# Crystals that contain magnesium: selection by band gap

This search looks for a crystal among 13 crystals that contain magnesium whose band gap comes to 1.89 eV, to within 0.10 eV. Each is calculated in turn with AM05 in VASP. All structures were relaxed with r2SCAN before these calculations. Mean atomic mass, already available, per candidate:

| candidate | mean atomic mass (u) |
|---|---|
| MgZn3O4 (Cmc2_1) | 35.56 |
| MgZn3P2S (P4/mmm) | 44.92 |
| MgTiZnSnO6 (R3) | 35.23 |
| CaMgC4 (Cmmm) | 18.74 |
| MgZn3Bi2S (P4/mmm) | 95.78 |
| MgZnCd2O4 (Cmc2_1) | 47.31 |
| CaMg3C8 (Immm) | 17.42 |
| Mg2ZnC3N6 (C2/m) | 19.51 |
| MgPb2TeO6 (Fm-3m) | 66.23 |
| Mg2Zn5CdO8 (P1) | 38.49 |
| Mg2ZnCd5O8 (Cm) | 50.25 |
| Na4Mg4Sb3P (Cm) | 48.79 |
| YMgAg (P-62m) | 73.69 |

The choice follows a trend seen before in crystals that contain magnesium. A higher mean atomic mass there mostly means a smaller band gap.

Starting with Na4Mg4Sb3P, the band gap comes out as 0.50 eV. Result too low. Next candidate CaMgC4, mean atomic mass 18.74 u, lower than before. Result 1.84 eV. The result is close enough to 1.89 eV, so this crystal is the one. Search finished.